Identification of a crystal with a specified electron affinity among films with (11-20) faces

The electron affinity of 13 films with (11-20) faces is computed candidate by candidate at the LDA level in PySCF 2.15.1 until a value of 4.648 eV within 0.050 eV is obtained. The crystal structures were not relaxed in these calculations but taken from a prior relaxation with PBEsol.

Below, the candidates are given with the band gap known from earlier calculations.

| candidate | crystal structure | film | band gap (eV) |
|---|---|---|---|
| ZnSnTeC(11-20) | R3m | 3.8 Å | 0.673 |
| Ge2Sn3C(11-20) | P3m1 | 4.1 Å | 0.355 |
| In2CS(11-20) | P3m1 | 3.8 Å | 1.042 |
| CdS(11-20) | NiAs type | 11.5 Å | 0.960 |
| SnPb4Te4Se(11-20) | R3m | 9.1 Å | 0.704 |
| Al2InAsP2(11-20) | P3m1 | 6.0 Å | 0.468 |
| Si2GeSn(11-20) | R3m | 4.1 Å, H-capped | 2.055 |
| AlIn4P5(11-20) | R3m | 6.1 Å | 0.560 |
| AlSb(11-20) | wurtzite | 10.9 Å | 1.111 |
| AlBSbAs(11-20) | P3m1 | 3.8 Å | 0.744 |
| SnPbTeSe(11-20) | R3m | 4.4 Å | 1.027 |
| Hg2Pb3Te5(11-20) | – | 11 Å, Hg at the surface | 0.168 |
| Cd2SnPb2S5(11-20) | R3m | 6.0 Å | 0.258 |

Earlier results for films with (11-20) faces show that a larger band gap mostly goes with a smaller electron affinity, and this trend is used to guide the choice of candidates.

1. Si2GeSn(11-20) is calculated first and gives 2.940 eV.
2. A smaller band gap is sought next because the value is too low, and SnPb4Te4Se(11-20), with a band gap of 0.704 eV, gives 4.204 eV.
3. Taking a straight line through the preceding two results, a band gap near 0.229 eV is predicted. Among the remaining crystals, Cd2SnPb2S5(11-20) (0.258 eV) is nearest and yields 4.643 eV.

The target of 4.648 eV is thus met by this crystal, and no further candidates were examined.